# On the pressure required for a prescribed minimum direct gap of Si3SnO8 (R3m)

The aim is to identify the pressure for which Si3SnO8 (R3m) exhibits a minimum direct gap of 3.432 eV within 0.010 eV. The calculations employ PBE as implemented in GPAW with local orbitals. Prior to these calculations, all structures had been relaxed using LDA. The available runs are restricted to settings of 0, 2.5, 5 and 7.5 GPa.

We begin at 2.5 GPa, which gives 3.528 eV. Because the value is too high and one run alone does not reveal which way to proceed, a second calculation at 0 GPa is carried out. It returns 3.428 eV. The result agrees with the target of 3.432 eV within the tolerance, which concludes the search.